Finding a target density of states near the Fermi level among films with (311) faces

Among 8 films with (311) faces, I searched for one with a density of states near the Fermi level within 0.06 states/eV per atom of 1.12 states/eV per atom, calculating the candidates one at a time with r2SCAN in the unnamed plane-wave code.

The following table shows, for every candidate, the mean nearest-neighbour distance known from earlier calculations.

```
candidate        crystal structure                     film  mean nearest-neighbour distance (Å)
Ni9Si16Sn2(311)                  –  15 Å, Sn at the surface                                2.292
Pd(311)                        fcc                    3.5 Å                                2.682
Ir(311)                        fcc                   10.4 Å                                2.632
NiSi2(311)                fluorite                   19.5 Å                                2.296
Ag(311)                        fcc                    7.3 Å                                2.827
Pt(311)                        fcc                    3.5 Å                                2.647
Al2Ni9Si16(311)                  –  15 Å, Al at the surface                                2.284
Ni9Si16Ge2(311)                  –  15 Å, Ge at the surface                                2.290
```

Among films with (311) faces, earlier results show that those with a larger mean nearest-neighbour distance mostly have a higher density of states near the Fermi level. I used this to guide the choice.

1. For the first candidate, Al2Ni9Si16(311), the density of states near the Fermi level is 0.30 states/eV per atom.
2. Too low, so I looked for a larger mean nearest-neighbour distance and took Ir(311) (2.632 Å). The result is 1.08 states/eV per atom.

This crystal meets the target of 1.12 states/eV per atom, and I ended the search here.